Among 12 crystals that contain hydrogen, the one with a volume per atom of 32.35 Å³, within 1.00 Å³, is sought. Candidates are calculated one after another with r2SCAN, using VASP.

The table below lists each candidate together with its mean atomic mass, which is already known.

<table>
<tr><th>candidate</th><th>structure</th><th>mean atomic mass (u)</th></tr>
<tr><td>CsH</td><td>I4/mmm</td><td>67</td></tr>
<tr><td>H4CO</td><td>P1</td><td>5</td></tr>
<tr><td>CoH</td><td>rock salt</td><td>30</td></tr>
<tr><td>CsH</td><td>rock salt</td><td>67</td></tr>
<tr><td>Ba2NaReH6</td><td>Fm-3m</td><td>49</td></tr>
<tr><td>NbH2</td><td>fluorite</td><td>32</td></tr>
<tr><td>AsH</td><td>rock salt</td><td>38</td></tr>
<tr><td>NaH</td><td>P4/mmm</td><td>12</td></tr>
<tr><td>Y2GeH2</td><td>P-3m1</td><td>50</td></tr>
<tr><td>WGe2H4</td><td>I4/mmm</td><td>48</td></tr>
<tr><td>SiH8N2F6</td><td>Fm-3m</td><td>10</td></tr>
<tr><td>NaH</td><td>P6_3/mmc</td><td>12</td></tr>
</table>

Previous results for crystals that contain hydrogen show mean atomic mass and volume per atom rising together in most cases, those with a higher mean atomic mass having a larger volume per atom. This was used to direct the search. The search begins with AsH, which gives 11.02 Å³. Since the result is too low, CsH (I4/mmm) is chosen next for its higher mean atomic mass of 67 u. Its calculated value is 32.40 Å³. This crystal is therefore the one sought.